Here we search for the pressure that gives SrCu2O3 (Cmmm) a lattice parameter b of 11.466 Å, within 0.004 Å, using r2SCAN in the unnamed plane-wave code. Keep in mind that runs can be done at 0, 1.5, 3 and 4.5 GPa and nowhere in between.

The first run, at 1.5 GPa, gives 11.459 Å. The value is too low. Since pressure usually shortens the lattice parameters, the next setting to try is 0 GPa, which gives 11.478 Å. No setting hits the target. The neighbours 0 GPa and 1.5 GPa give results on either side of 11.466 Å, but neither is within the tolerance. The closer one is 1.5 GPa, with 11.459 Å. A straight line between the two reaches 11.466 Å at about 0.9 GPa.